**Searching over strain along [010] under uniaxial stress for a target band gap in BaHf2O5 (C2/m)**

At which strain along [010] under uniaxial stress does the band gap of BaHf2O5 (C2/m) come to 3.293 eV, within 0.020 eV? I answered this with PBE calculations in CP2K 2026.2. Before these calculations, the crystal structures were relaxed with PBEsol. Runs can be done at 0, +0.75, +1.5 and +2.25 % and at no other setting.

The first run, at 0 %, gave 3.530 eV. My first run used a setting at one end of the available range, and its value was already too high. That left only the settings on one side, so I ran +0.75 % next, which gave 3.408 eV. Drawing a straight line through the last two results, I expected the target near +1.46 %. The closest setting I could use was +1.5 %, which gave 3.297 eV. Since this lies within the tolerance, no further runs were needed. The search took three runs in total.